### A scan over the pressure to reach a wanted density for AlCoAg2 (P3m1)

Our aim is a density of 8.87 g/cm³ for AlCoAg2 (P3m1), within 0.04 g/cm³. The setting to vary is the pressure, and each run is a PBEsol calculation in GPAW. Runs can be done at 0, 5, 10 and 15 GPa, but not at any setting in between or beyond.

At 0 GPa, the first result is 8.57 g/cm³. The value we have is too low, and we know that pressure raises the density. That points us to 10 GPa. This run gives 9.14 g/cm³. From a straight line through the two latest results, the target should be reached at about 5.3 GPa. Running at 5 GPa, the nearest option, gives 8.87 g/cm³. That falls close enough to 8.87 g/cm³, and the search is done.